Search over strain along [010] under uniaxial stress for a target density of SiGe2SnO8 (Cmmm)

For SiGe2SnO8 (Cmmm), the strain along [010] under uniaxial stress is varied until the density is within 0.008 g/cm³ of 5.767 g/cm³. All runs use MACE-MPA-0 in MACE. The data set contains runs at -1.6, -0.8, 0, +0.8 and +1.6 % and at no other settings.

Run 1: +0.8 %, result 5.808 g/cm³.

Value so far: too high. Physically, stretching a crystal usually lowers its density. The search therefore moves to +1.6 %, with the result 5.769 g/cm³.

This is within the tolerance, and the search ends.